Question: at which biaxial strain in its plane does the work function of TaS2 (single layer) reach 5.988 eV, within 0.004 eV? Answered with PBEsol calculations in GPAW 26.7.0. Calculations can be done at -1.5, -0.75, 0, +0.75 and +1.5 % only.

At 0 % the calculation gives 5.975 eV.

Too low. One run does not show which way to go, so a second run is made at -1.5 %: 5.929 eV.

Drawing a straight line through the last two results gives about +0.42 %. +0.75 % is the nearest setting and yields 5.997 eV.

No setting meets the tolerance. The target of 5.988 eV lies between the results for 0 % and +0.75 %, two neighbouring settings, but neither is close enough. The closer one is +0.75 %, at 5.997 eV. A straight line between the two results reaches 5.988 eV at about +0.44 %.